This entry searches 11 crystals that contain arsenic for an effective electron mass of 0.123 mₑ within 0.030 mₑ, calculating one candidate at a time by PBEsol in CP2K. Before these calculations I relaxed the crystal structures with a different method, r2SCAN.

The band gap of each candidate is known from earlier calculations and is listed below.

| candidate | structure | band gap (eV) |
|---|---|---|
| CsAsF6 | R-3 | 5.61 |
| LiAsF6 | R-3 | 5.47 |
| Ca4As2O | I4/mmm | 1.09 |
| Al3AsP2 | P-4m2 | 1.28 |
| CaBiAsO6 | P312 | 1.84 |
| Al5B2As7 | R3m | 0.41 |
| Al2In3As3P2 | R3m | 0.55 |
| TlAsF6 | R-3 | 4.72 |
| NaAsF6 | R-3 | 5.06 |
| RbAsF6 | R-3 | 5.48 |
| AlBAs2 | I2_12_12_1 | 0.82 |

The choice is guided by a trend seen earlier for crystals that contain arsenic. Where the band gap is larger, the effective electron mass is mostly larger as well.

A first calculation, for AlBAs2, gives an effective electron mass of 0.331 mₑ. That is too high, so I turn to a crystal with a smaller band gap: Al5B2As7, whose band gap is 0.41 eV. It gives 0.102 mₑ. This crystal fits 0.123 mₑ, and it ends the search after two runs.